### Matching a desired Young's modulus within a set of crystals that contain niobium

Among 11 crystals that contain niobium, one with a Young's modulus of 398.5 GPa (tolerance 10.0 GPa) is sought. Candidates are calculated one after the other with PET-OMAD-S in UPET 0.3.1. The table below gives the volume per atom of the candidates, as obtained in earlier calculations.

| candidate | structure | volume per atom (Å³) |
|---|---|---|
| ZrNbWC3 | P3m1 | 11.2 |
| TiNbMo2Si8 | Pm | 13.9 |
| Nb3Zn4W3 | Amm2 | 15.1 |
| NbCu3Se4 | P-43m | 21.8 |
| ScNb3Re2 | Imm2 | 17.7 |
| TaNbN2 | Imm2 | 10.7 |
| Zr3Ta2Nb2N7 | R3m | 11.0 |
| Hf3NbN4 | R-3m | 11.2 |
| Hf2NbMoN4 | P-6m2 | 10.7 |
| NbBiAs2I2 | Imm2 | 31.0 |
| NbAlIr2 | P4/mmm | 14.5 |

For crystals that contain niobium, previous results indicate that the Young's modulus is mostly lower where the volume per atom is larger. This trend is used to choose candidates. For TiNbMo2Si8, the first crystal calculated, the result is 219.4 GPa. This is too low, so a crystal with a smaller volume per atom is next: TaNbN2, whose volume per atom is 10.7 Å³. It gives 485.4 GPa. The result lies above the target. We therefore move to a larger volume per atom and calculate ZrNbWC3 (11.2 Å³), which yields 396.4 GPa. It matches the target of 398.5 GPa within the tolerance, and the search stops after three runs.